For ScGe2SbS5 (single layer), we look for the biaxial strain in its plane that gives a film height of 12.491 Å within 0.010 Å. Each run is a calculation with MACE-MPA-0 in MACE. Only the settings 0, +0.5, +1 and +1.5 % can be used in the calculations.

Starting at 0 %, the value comes out as 12.640 Å. An initial value above the target, obtained at the limit of the range, left settings on only one side to try. Next was +0.5 %: 12.565 Å. From the last two runs, a linear estimate gives about +0.99 %. The next run is made at +1 %, the setting closest to it, with the result 12.489 Å. This result lies within the tolerance of the target, and the search ends here.

The following table records each of the preceding runs, arranged in the order in which they were made.

```
strain (%)  height (Å)
0               12.640
0.5             12.565
1               12.489
```